The question is which of 10 films that contain germanium has an electron affinity of 4.132 eV. A tolerance of 0.050 eV is allowed. Each candidate is calculated one at a time with PBE in VASP.

The mean nearest-neighbour distances below are taken from earlier calculations, one per candidate.

```
candidate          crystal structure                     film  mean nearest-neighbour distance (Å)
GeSn2Te2Se(010)               P2_1/m                    6.5 Å                               2.7470
Zn3Si2GeN6(10-10)               P31m                   14.0 Å                               1.7979
ScAuGe(110)             half-Heusler                    4.4 Å                               2.6550
Ge3SeO5(001)                       –  11 Å, Se at the surface                               1.8130
Ge2SiN4(010)                  P2_1/m                    7.6 Å                               1.7508
Ge2Sn2Te3Se(010)                  Cm                    6.5 Å                               2.7286
GeSnO4(001)                   P2_1/c                    5.0 Å                               1.8397
ZnGeN2(100)                   Pna2_1                   11.0 Å                               1.8683
Si2GeN4(001)                  P2_1/m                   13.6 Å                               1.7347
Mg2Ge(111)              antifluorite                    3.7 Å                               2.7330
```

The choice rests on earlier results for films that contain germanium. There, a larger mean nearest-neighbour distance mostly comes with a smaller electron affinity.

1. First candidate: GeSn2Te2Se(010), with an electron affinity of 4.042 eV.
2. Too low. The next candidate needs a smaller mean nearest-neighbour distance. We take Ge2Sn2Te3Se(010), at 2.7286 Å. The result is 4.153 eV.

The result meets 4.132 eV. So this crystal is the answer.